Our goal: tune the pressure until the mean nearest-neighbour distance of TiNbCu3 (I4mm) comes to 2.531 Å, to within 0.001 Å. Each run is a PBEsol calculation done in VASP 6.6.1. The list of possible settings is short: 0, 1.5, 3 and 4.5 GPa. Nothing outside that list can be run.

First we try 3 GPa. The result is 2.538 Å. The result is too high. It helps to recall that pressure usually brings the atoms closer together. Following that, we try 4.5 GPa, which gives 2.531 Å. That is within the tolerance of the target, so the search ends here.